Screening crystals that contain ruthenium by density of states near the Fermi level

This exercise looks for a density of states near the Fermi level of 0.63 states/eV per atom, within 0.01 states/eV per atom, among 10 crystals that contain ruthenium. Candidates are run one after the other with PBE in the unnamed code.

The mean atomic mass of every candidate is already known and is listed below.

```
candidate    structure  mean atomic mass (u)
AlRuBi2O6         I4/m                  64.2
Sc2Co3Ru3C2      P-4m2                  59.4
NiAg2Ru         P4/mmm                  93.9
Ba2NaRuO6        Fm-3m                  49.5
Ba2TiRuO6       P4/mmm                  52.0
Sr2TiRuO6       P4/mmm                  42.0
BaLaRu2O6        Fm-3m                  57.4
Co3RuSi4            R3                  48.8
Ca2TiRuO6       P4/mmm                  32.5
Ti2MnRu         P4/mmm                  62.9
```

Earlier results for crystals that contain ruthenium show that those with a higher mean atomic mass mostly have a higher density of states near the Fermi level. This guides the choice of the next candidate.

For Sr2TiRuO6, the first candidate, the calculation gives 0.35 states/eV per atom. The result falls short of the target. We pick a crystal with a higher mean atomic mass, Ti2MnRu at 62.9 u, and obtain 0.63 states/eV per atom. This crystal is the one that was looked for, and the search ends.